The aim here is to find the share of Si replaced by Ge at which the lattice parameter c of WSi2 (I4/mmm) reaches 8.0631 Å within 0.0200 Å, using PBEsol calculations in GPAW. Runs are available at 0, 12.5, 62.5, 87.5 and 100 % and at no other settings, which means the setting in question can only be one of these.

The initial run is made at 12.5 % and gives 7.8679 Å.

The result falls short of the target, and a second point is needed to tell which way to move. At 87.5 %, the value is 8.1482 Å.

A straight line through the last two runs reaches the target at about 65 %, so the nearest available setting, 62.5 %, is taken next and gives 8.0543 Å.

The result is within the tolerance of the target, which concludes the search.